Matching a required Fermi velocity within crystals that contain aluminium

This entry searches 11 crystals that contain aluminium for a Fermi velocity of 3.462 ×10⁵ m/s within 0.300 ×10⁵ m/s, calculating one candidate at a time by PBEsol in the unnamed code. The following table collects the mean nearest-neighbour distances of the candidates, taken from earlier calculations.

```
candidate     structure  mean nearest-neighbour distance (Å)
Al2Co      antifluorite                                2.427
AlCuPd2          I4/mmm                                2.611
AlP            P6_3/mmc                                2.345
AlAs          NiAs type                                2.621
AlAs          rock salt                                2.623
AlCuRu2         Heusler                                2.556
AlCoCuRu           P4mm                                2.475
AlSb               Cmcm                                2.797
AlCuPt2          I4/mmm                                2.632
AlNi3        Cu3Au type                                2.488
Al2SbAs          P4/mmm                                2.742
```

For crystals that contain aluminium, earlier results show that a higher Fermi velocity mostly comes with a larger mean nearest-neighbour distance. This guides my choice among the candidates.

I start with AlCoCuRu and obtain 2.595 ×10⁵ m/s. Too low. I therefore pick AlNi3, whose mean nearest-neighbour distance is larger at 2.488 Å, and obtain 2.374 ×10⁵ m/s. The result for AlNi3 moved away from the target, against the rule of thumb, so mean nearest-neighbour distance is not all that counts. I continue the search. Since the result lies below the target, I choose a candidate with a larger mean nearest-neighbour distance. It is AlCuPd2 (2.611 Å), and the result is 9.973 ×10⁵ m/s. A linear estimate from the last two results places the target near a mean nearest-neighbour distance of 2.506 Å. The closest remaining candidate is AlCuRu2 (2.556 Å). It gives 3.630 ×10⁵ m/s. This crystal meets the target of 3.462 ×10⁵ m/s, so the search ends here.